Strain along [11-20] under uniaxial stress needed for a target mean nearest-neighbour distance in Ga2SeS (P-6m2)

At which strain along [11-20] under uniaxial stress does the mean nearest-neighbour distance of Ga2SeS (P-6m2) reach 2.405 Å, within 0.001 Å? Calculations with PBE+D3(BJ) in GPAW answer this. The data set covers -2.4, -1.6, -0.8 and 0 % and no other settings.

The search begins at 0 %, with a result of 2.417 Å. Because stretching a crystal usually moves its atoms apart, a value that is too high calls for a move to -0.8 %. The run with -0.8 % gives 2.413 Å. A linear estimate from the last two runs gives about -2.40 %. We run at the nearest setting, -2.4 %, and get 2.406 Å. This is within the tolerance. The search ends here.

The runs are listed here in the order they were made.

| strain (%) | mean nearest-neighbour distance (Å) |
|---|---|
| 0 | 2.417 |
| -0.8 | 2.413 |
| -2.4 | 2.406 |